Screening crystals that contain nitrogen for a required elastic constant C11

We look among 11 crystals that contain nitrogen for one with an elastic constant C11 of 185 GPa, to within 10 GPa. Each candidate is calculated separately with PET-OMAD-S in UPET 0.3.1. For each candidate we already have the volume per atom from previous calculations, as listed here:

```json
[
  {"candidate": "TaW2Mo3N6", "structure": "P3m1", "volume per atom (Å³)": 11.779},
  {"candidate": "Zr5CN4", "structure": "R-3m", "volume per atom (Å³)": 11.975},
  {"candidate": "Sn3N4", "structure": "P31c", "volume per atom (Å³)": 16.903},
  {"candidate": "YSc2GaN4", "structure": "I4/mmm", "volume per atom (Å³)": 11.657},
  {"candidate": "HfZnN2", "structure": "I4_1/amd", "volume per atom (Å³)": 11.039},
  {"candidate": "Hf2Ti2CN3", "structure": "R3m", "volume per atom (Å³)": 10.560},
  {"candidate": "Mg4SnN4", "structure": "P-43m", "volume per atom (Å³)": 13.117},
  {"candidate": "HfTiRuN3", "structure": "P3m1", "volume per atom (Å³)": 10.044},
  {"candidate": "Al4Ga2As5N", "structure": "P3m1", "volume per atom (Å³)": 20.817},
  {"candidate": "Cu4BN2Cl", "structure": "P4/mmm", "volume per atom (Å³)": 11.739},
  {"candidate": "AlSbPN", "structure": "R3m", "volume per atom (Å³)": 16.430}
]
```

Earlier results for crystals that contain nitrogen show that those with a larger volume per atom mostly have a lower elastic constant C11. We use this to guide the choice of the next candidate.

1. First up is Al4Ga2As5N, with a calculated elastic constant C11 of 102 GPa.
2. To bring the value up toward the target, we try a smaller volume per atom. Sn3N4, at 16.903 Å³, gives 186 GPa.

That meets the requirement, and this crystal is the one the search was after. The search took two runs.